# Finding the share of Ti replaced by Co at which Ti (hcp) reaches a target volume per atom

Using MEAM in LAMMPS, we search for the share of Ti replaced by Co at which the volume per atom of Ti (hcp) equals 13.3 Å³ to within 0.3 Å³. Here the choice is limited: a run can be performed at 0, 50, 83.3 and 100 %, and at no other setting.

At 100 %, the first calculation gives a value of 11.1 Å³. A value that is too low at an end of the range tells us which way to go, since settings exist on one side only. The next step is 83.3 %, and this run gives 11.5 Å³.

By a linear estimate from the last two runs, the target should lie at about 8 %. The run at 0 %, the nearest setting available, gives 17.6 Å³. If we draw a straight line through the last two results, it meets the target at roughly 59 %. We therefore run at 50 %, the closest setting available, and obtain 13.2 Å³. The result therefore lies close enough to the target of 13.3 Å³, and we stop after four runs.